SevenNet-0 calculations in SevenNet 0.13.0 are run one candidate at a time to find which of 9 crystals that contain cadmium has a bulk modulus of 145.46 GPa, within 3.00 GPa.

For the candidates, earlier calculations provide the formation energy listed here.

| candidate | structure | formation energy (eV/atom) |
|---|---|---|
| Zn3CdSeS3 | R3m | -0.7316 |
| MgCdCu2O4 | P3m1 | -1.1024 |
| Li2InCd | Heusler | -0.2880 |
| AlInCdO4 | R3m | -1.9056 |
| Zn5Cd3Se3S5 | Cm | -0.6986 |
| Cd2TeS | P3m1 | -0.5257 |
| Cd2TeSe | P-4m2 | -0.5499 |
| MgCd5Se3S3 | P3m1 | -0.7513 |
| Mg2Zn3CdO6 | C2 | -1.7771 |

Guiding the choice here is a trend from earlier results for crystals that contain cadmium, in which a higher formation energy mostly comes with a lower bulk modulus.

Starting with Zn3CdSeS3, the bulk modulus comes out as 62.51 GPa.

Mg2Zn3CdO6 follows, as its formation energy of -1.7771 eV/atom is lower and the last result was too low. The result is 117.68 GPa.

Too low. Next comes AlInCdO4, whose formation energy is lower at -1.9056 eV/atom, and it gives 146.13 GPa.

That value lies within the tolerance, and the search among crystals ends here after three runs.